The thickness of a film with (010) faces at which Sc2S3 (C2/m) reaches a given electron affinity

To find the thickness of a film with (010) faces at which Sc2S3 (C2/m) has an electron affinity of 4.22 eV (within 0.03 eV), calculations were run with PBEsol using VASP. The settings covered by the runs are 5.5, 10.9, 16.4 and 21.9 Å. No other settings can be checked with this data.

A first run is made at 21.9 Å. It gives 4.44 eV.

The search started at one end of the available settings. That first value is too high, so the remaining candidates all lie on one side, and 16.4 Å comes next. Its result is 4.41 eV.

Since the last step did not go far enough, 10.9 Å is tried next, and it gives 4.21 eV.

That lies close enough to the target of 4.22 eV, so no further runs are needed.